**Finding the biaxial strain in the (110) plane that gives Ba2Hf3PbO9 (P4/mmm) a wanted strain normal to the plane**

At which biaxial strain in the (110) plane does Ba2Hf3PbO9 (P4/mmm) have a strain normal to the plane of 1.02 %, within 0.10 %? To find out, we run PET-OMat-S calculations in UPET 0.3.1 at several settings. Here the available settings are -1.5, -0.75, +0.75 and +1.5 %, and results exist for no others.

We begin at +0.75 % and obtain -0.51 %. We know that a crystal that is stretched in a plane usually gets thinner across it. With the value so far too low, this tells us to continue with -1.5 %, and that run yields 1.06 %. With this result inside the tolerance, the search is finished. An interpolation between the runs puts exactly 1.02 % at roughly -1.443 %.